# Finding the share of O replaced by S at which CdO (zinc blende) reaches a target density

We determine at what share of O replaced by S the density of CdO (zinc blende) comes to 6.1 g/cm³ within a tolerance of 0.1 g/cm³. The calculations are carried out with PBEsol in VASP. Only the settings 0, 25, 50, 75 and 100 % are admissible in the runs, which means that the search proceeds over these values alone.

A first calculation at 0 % gives a value of 6.5 g/cm³. With the first run placed at the outermost setting and its result above the target, every remaining candidate lies on one side. The next step is 25 %, and it gives 6.1 g/cm³. The result therefore agrees with the target of 6.1 g/cm³ within the tolerance, and no further runs are needed.